Choosing among films that contain manganese by maximum atomic spin moment

Among 8 films that contain manganese, which one has a maximum atomic spin moment of 3.86 μB, to within 0.05 μB? Each candidate is calculated in turn with LDA, using SIESTA.

From previous calculations we already know the mean nearest-neighbour distance of each candidate. These values are collected in the following table.

\begin{tabular}{lrrr}
\hline
candidate & crystal structure & film & mean nearest-neighbour distance (Å) \\
\hline
MnFe(110) & CsCl type & 5.9 Å & 2.324 \\
MnAu2(001) & I4/mmm & 4.3 Å & 2.728 \\
MnNiSb(110) & half-Heusler & 6.2 Å & 2.442 \\
CaMnO3(100) & Pnma & 7.9 Å & 1.899 \\
Mn2Fe3Ni5(110) & – & 9 Å, Mn at the surface & 2.410 \\
MnFe2Co3(010) & – & 12 Å, Mn at the surface & 2.358 \\
MnPtSb(110) & half-Heusler & 11.0 Å & 2.589 \\
MnZn2Ni3(110) & – & 12 Å, Mn at the surface & 2.408 \\
\hline
\end{tabular}

To guide the choice, we rely on earlier results for films that contain manganese: where the mean nearest-neighbour distance is larger, the maximum atomic spin moment is mostly larger as well.

1. The search begins with MnFe2Co3(010), for which the result is 3.02 μB.
2. The value lies below the target, and the next choice is therefore MnPtSb(110), with a larger mean nearest-neighbour distance of 2.589 Å. Its result is 3.95 μB.
3. The value lies above the target, and the next choice is therefore MnNiSb(110), with a smaller mean nearest-neighbour distance of 2.442 Å. Its result is 3.86 μB.

This is the crystal we were looking for, so the search stops here.